How the biaxial strain in the (100) plane controls the minimum direct gap of YScIn2N4 (Cm)

Using PBE in VASP, we look for the biaxial strain in the (100) plane that brings the minimum direct gap of YScIn2N4 (Cm) to 1.06 eV, within 0.02 eV. What we have to work with is a fixed set of settings, namely -2, -1, 0, +1 and +2 %.

Our opening run at 0 % yields 1.12 eV. That's above the target. Since one run can't tell us the direction, we add a run at -1 %, which gives 1.19 eV.

A straight line through the last two runs reaches the target at about +0.9 %. The nearest setting we can use is +1 %, and it gives 1.03 eV. No available setting reaches the target. Between 0 % and +1 %, which are neighbours, the results straddle 1.06 eV without either landing within the tolerance. The closer result belongs to +1 %, at 1.03 eV, and if we draw a straight line between the two points, the target falls at about +0.7 %.